I have 9 crystals that contain nitrogen to choose from, and I want one with a density of 9.4 g/cm³ within 0.2 g/cm³. I compute the density for one candidate at a time, with LDA in GPAW 26.7.0. The candidates are listed below with their known values of mean atomic mass.

```
candidate         mean atomic mass (u)
B3PN2 (R32)                       15.2
Al3InB2N6 (P3m1)                  25.1
AlIn2N3 (P3m1)                    49.8
NbN (NiAs type)                   53.5
Si2GeN4 (R3m)                     26.4
NbW2CN2 (P-6m2)                   83.4
Y3GaN4 (P-4m2)                    49.1
Ti3InN4 (Pm-3m)                   39.3
Y3ScGa2N6 (C2/m)                  44.6
```

Earlier results for crystals that contain nitrogen indicate that the density tends to be higher when the mean atomic mass is higher, so I chose candidates with this in mind.

First I calculated Y3ScGa2N6, and the density is 6.3 g/cm³. The value is too low. So the next pick is NbN, whose mean atomic mass is higher, at 53.5 u. It gives 8.7 g/cm³. The value is below the target. I therefore chose NbW2CN2, with its higher mean atomic mass of 83.4 u, and got 13.8 g/cm³. The search ends here without a match. Going by my results and the rule that guided the search, the wanted crystal should have a mean atomic mass from 53.5 u to 83.4 u. None of the untried candidates lies in that interval. The nearest I came was 8.7 g/cm³, for NbN.